### Share of Na replaced by Li needed for a chosen density in NaRhO2 (R-3m)

We looked for the share of Na replaced by Li at which the density of NaRhO2 (R-3m) comes to 6.116 g/cm³, allowing a tolerance of 0.010 g/cm³. Each run used PBEsol in VASP 6.6.1. Bear in mind that we can only look at 0, 33.3, 66.7 and 100 %, since those are the settings for which runs can be done here.

Starting from 100 %, the first result is 6.325 g/cm³. The first run sat at one end of the available settings and its value came out too high. That leaves only the settings on one side, so the next run uses 33.3 %, which gives 6.142 g/cm³.

The change went the right way but too little. Pushing on to 0 % gives 6.118 g/cm³. The search is finished: the result lies within the tolerance, reached in three runs.

The runs described in this entry are summarised below, in the order in which they were run.

| share replaced (%) | density (g/cm³) |
|---|---|
| 100 | 6.325 |
| 33.3 | 6.142 |
| 0 | 6.118 |